### The pressure that gives AlBN2 (P-6m2) a chosen density

The target is a density of 2.449 g/cm³ for AlBN2 (P-6m2), within 0.010 g/cm³. The setting to vary is pressure. Each run uses PBE+D3(BJ) in Quantum ESPRESSO. The settings at which a calculation may be performed are restricted to 0, 1.5, 3 and 4.5 GPa.

The search begins at 0 GPa. There the value is 2.243 g/cm³.

So far the result was too low. It is known that pressure raises the density. That pointed to 3 GPa as the next setting. The run gave 2.448 g/cm³.

This result is within the tolerance. In total the search used two runs.